Matching a set value of elastic constant C12 in a screen of crystals of three elements

The question addressed was which of 11 crystals of three elements attains an elastic constant C12 of 68.73 GPa, within 6.00 GPa. The elastic constant C12 was calculated successively for single candidates, using optB88-vdW with CP2K 2026.2. From earlier calculations, the following values of volume per atom are available for the candidates.

<table>
<tr><th>candidate</th><th>structure</th><th>volume per atom (Å³)</th></tr>
<tr><td>InAgO2</td><td>R-3m</td><td>15.45</td></tr>
<tr><td>CdIBr</td><td>P3m1</td><td>33.34</td></tr>
<tr><td>TaVC2</td><td>P4/mmm</td><td>10.26</td></tr>
<tr><td>HfVN2</td><td>P-6m2</td><td>10.19</td></tr>
<tr><td>Cd4Te3S</td><td>Pm-3m</td><td>27.37</td></tr>
<tr><td>Hf2CN4</td><td>P-3m1</td><td>12.27</td></tr>
<tr><td>LaTlSe2</td><td>R-3m</td><td>32.69</td></tr>
<tr><td>Hf3SeS5</td><td>R3</td><td>22.50</td></tr>
<tr><td>SiSeS</td><td>P3m1</td><td>20.36</td></tr>
<tr><td>ScAgO2</td><td>R-3m</td><td>14.04</td></tr>
<tr><td>GaAlP2</td><td>P-4m2</td><td>20.92</td></tr>
</table>

The selection is guided by earlier results for crystals of three elements, in which a larger volume per atom mostly went with a lower elastic constant C12.

The calculations began with GaAlP2, whose elastic constant C12 came out as 27.53 GPa.

A result below the target was obtained, so InAgO2 was selected, having a smaller volume per atom of 15.45 Å³. The calculation gave 68.40 GPa.

This crystal is therefore the one that was sought, and the search is ended.